For C (P6_3/mmc), the volume per atom depends on the biaxial strain in the (0001) plane. Using SCC-DFTB in DFTB+, we search for the biaxial strain in the (0001) plane that gives 5.433 Å³, within 0.020 Å³. Consider only -2, -1, 0, +1 and +2 %, since runs at any other setting are not possible here.

The run at 0 % returns 5.643 Å³. The value so far is too high. Since stretching a crystal usually gives it more volume, the next setting is -1 %. It gives 5.536 Å³. From the last two runs, a linear estimate gives -2.0 %. The run at the nearest setting, -2 %, yields 5.431 Å³. This meets the target of 5.433 Å³ within the tolerance. The search ends after three runs.